The ionisation energy of films that contain oxygen and the search for a target value

The aim was to find, among 11 films that contain oxygen, a crystal with an ionisation energy of 8.078 eV within 0.100 eV. Calculations used PBEsol in CP2K, one candidate after another.

The table below lists the mean nearest-neighbour distance of each candidate from earlier calculations.

```
candidate     crystal structure    film  mean nearest-neighbour distance (Å)
GeO2(0001)               P3_221   5.7 Å                               1.7129
ZnMoO4(110)                P2/c   7.2 Å                               1.8181
Al2O3(0001)                R-3c  10.8 Å                               1.8164
LaTaO4(010)                P2/c   5.7 Å                               1.9574
LuScO3(001)                C2/m  11.7 Å                               2.1010
HfO2(001)              I4_1/amd  10.5 Å                               2.0436
Ga2O3(0001)                R-3c   4.5 Å                               1.8399
GeSnO4(010)                Cmmm  10.0 Å                               1.9605
ZrTiO4(001)                P2_1   5.1 Å                               1.8779
Sr2TiO4(100)             I4/mmm   5.8 Å                               2.0886
YAsO4(110)             I4_1/amd   7.5 Å                               1.8182
```

Earlier results for films that contain oxygen show that those with a larger mean nearest-neighbour distance mostly have a lower ionisation energy. We used this to guide the choice. For GeSnO4(010), the first candidate, the ionisation energy is 7.396 eV. The result falls short of the target. ZrTiO4(001), with its smaller mean nearest-neighbour distance of 1.8779 Å, gives 4.643 eV. With ZrTiO4(001), the value moved away from the target. The mean nearest-neighbour distance is therefore not all that matters, and we continued the search. To raise the result, we chose GeO2(0001), whose mean nearest-neighbour distance is smaller (1.7129 Å). This gives 8.052 eV. It is therefore the crystal we were looking for. The search took three runs.